Among 9 films with (11-20) faces, one with a surface energy of 0.33 J/m², within 0.04 J/m², is to be found. Candidates are calculated one at a time with PET-OMAD-S in UPET.

The candidates and their mean nearest-neighbour distance, taken from earlier calculations:

```json
[
  {"candidate": "GaInSb2(11-20)", "crystal structure": "P3m1", "film": "4.5 Å", "mean nearest-neighbour distance (Å)": 2.6511},
  {"candidate": "Ti2CN(11-20)", "crystal structure": "R-3m", "film": "8.9 Å", "mean nearest-neighbour distance (Å)": 2.0378},
  {"candidate": "SrCaF4(11-20)", "crystal structure": "R-3m", "film": "4.0 Å", "mean nearest-neighbour distance (Å)": 2.2631},
  {"candidate": "ZnS(11-20)", "crystal structure": "wurtzite", "film": "3.8 Å", "mean nearest-neighbour distance (Å)": 2.2410},
  {"candidate": "ZnCdTeSe(11-20)", "crystal structure": "R3m", "film": "8.6 Å", "mean nearest-neighbour distance (Å)": 2.5023},
  {"candidate": "MgO(11-20)", "crystal structure": "wurtzite", "film": "6.6 Å", "mean nearest-neighbour distance (Å)": 1.9272},
  {"candidate": "CdPt2Sn(11-20)", "crystal structure": "P-6m2", "film": "8.3 Å", "mean nearest-neighbour distance (Å)": 2.6626},
  {"candidate": "YCoO3(11-20)", "crystal structure": "R-3c", "film": "8.0 Å", "mean nearest-neighbour distance (Å)": 1.9351},
  {"candidate": "B2PN(11-20)", "crystal structure": "R3m", "film": "4.4 Å", "mean nearest-neighbour distance (Å)": 1.6097}
]
```

Earlier results for films with (11-20) faces show that those with a larger mean nearest-neighbour distance mostly have a lower surface energy. This was used to guide the choice.

The first candidate is YCoO3(11-20), with a surface energy of 1.27 J/m². Since the last value exceeds the target, a candidate with a larger mean nearest-neighbour distance is chosen. SrCaF4(11-20) (2.2631 Å) gives 0.50 J/m². Too high. Next comes ZnCdTeSe(11-20), whose mean nearest-neighbour distance is larger (2.5023 Å). Result: 0.31 J/m². This crystal is the one sought, and the search ends.